The goal is to find, among 12 crystals of space group P3m1, one with a c-axis phonon-limited resistivity at 300 K of 52.3 μΩ cm ± 7.0 μΩ cm. Each candidate is calculated with r2SCAN in the unnamed code.

Known values of Fermi velocity from earlier calculations are collected here for all candidates.

```
candidate  mean Fermi velocity (×10⁵ m/s)
TaNbSi                                5.3
HfMoCO                                2.3
VMoSiC                                2.6
TiTaN                                 4.2
AlWMoC                                3.5
WMoGeC                                4.7
PtTeSe                                4.5
TaSiC2                                3.4
TaVN                                  4.7
VMoC                                  4.9
NiAuSnSb                              7.3
ZrHfAsC                               3.3
```

The choice of candidate follows a trend seen in earlier results for crystals of space group P3m1: a higher Fermi velocity mostly comes with a lower c-axis phonon-limited resistivity at 300 K.

First, HfMoCO is calculated, giving a c-axis phonon-limited resistivity at 300 K of 1127.5 μΩ cm.

Since the value is too high, we choose TaNbSi, whose Fermi velocity is higher at 5.3 ×10⁵ m/s. The result is 29.1 μΩ cm.

Joining the last two results by a straight line gives a Fermi velocity of about 5.2 ×10⁵ m/s. VMoC, with 4.9 ×10⁵ m/s, is nearest among those left and yields 10.4 μΩ cm.

Contrary to the rule of thumb, VMoC moved the result away from the target. The Fermi velocity alone does not decide. Since the value is too low, we choose WMoGeC, whose Fermi velocity is lower at 4.7 ×10⁵ m/s. The result is 14.8 μΩ cm.

The value falls short. PtTeSe, with a lower Fermi velocity of 4.5 ×10⁵ m/s, is tried next and gives 50.3 μΩ cm.

The search therefore ends here, with this crystal as the one sought.